Matching a wanted density within crystals of space group Pm

PBE calculations in the unnamed plane-wave code, one candidate at a time, are used to find which of 12 crystals of space group Pm has a density of 10.175 g/cm³ to within 0.300 g/cm³. The mean atomic mass is already known for every candidate:

<table>
<tr><th>candidate</th><th>mean atomic mass (u)</th></tr>
<tr><td>Mn2Rh2Pb3Sb</td><td>132</td></tr>
<tr><td>Al3Ga3Co2Pt2</td><td>80</td></tr>
<tr><td>Al12Sb2As9P</td><td>53</td></tr>
<tr><td>CdNi3Ge4Se8</td><td>76</td></tr>
<tr><td>In4Co3Ni3AgPd</td><td>86</td></tr>
<tr><td>In4SbAs2P</td><td>95</td></tr>
<tr><td>CdNi3Ge4O8</td><td>44</td></tr>
<tr><td>PdPt5Si5Ge</td><td>108</td></tr>
<tr><td>Si7C</td><td>26</td></tr>
<tr><td>Si7Sn</td><td>39</td></tr>
<tr><td>Zr4Pd3PtSi4</td><td>83</td></tr>
<tr><td>MnFeCoNi2</td><td>57</td></tr>
</table>

For crystals of space group Pm, earlier results link mean atomic mass and density: where the mean atomic mass is higher, the density is mostly higher as well. This sets the order of the search.

Run 1, In4SbAs2P: 5.202 g/cm³.

Too low. Mn2Rh2Pb3Sb, whose mean atomic mass is 132 u, is higher in mean atomic mass and gives 10.211 g/cm³.

This crystal matches the target within the tolerance, which ends the search after two runs.